**Finding the pressure at which InSbSe3 (R3m) reaches the wanted density**

The question was what pressure brings the density of InSbSe3 (R3m) to 7.1 g/cm³, give or take 0.1 g/cm³. I searched for the answer with PBEsol in VASP 6.6.1. Runs are possible only at 0, 2, 4 and 8 GPa.

I started at 0 GPa and got 6.5 g/cm³. The last result was too low, and since pressure raises the density, 4 GPa was the sensible next setting. That run gave 6.9 g/cm³.

That moved toward the target, though not enough. I continued to 8 GPa and got 7.2 g/cm³. That falls within the tolerance, so I did not need further runs. It took three runs in all.